The target is a minimum direct gap of 2.618 eV for ScGaN2 (P3m1), within 0.030 eV, and the setting to find is the biaxial strain in the (0001) plane. The runs used PBE in SIESTA 5.4.2. The crystal structures had been relaxed with PBEsol before these calculations. Settings other than -2, -1, 0, +1 and +2 % cannot be run.

Starting at 0 % gives 2.347 eV.

That is too low, and one run does not show which way to go, so the second run is at -2 %. It gives 2.607 eV.

This meets the target of 2.618 eV within the tolerance, and the search stops after two runs.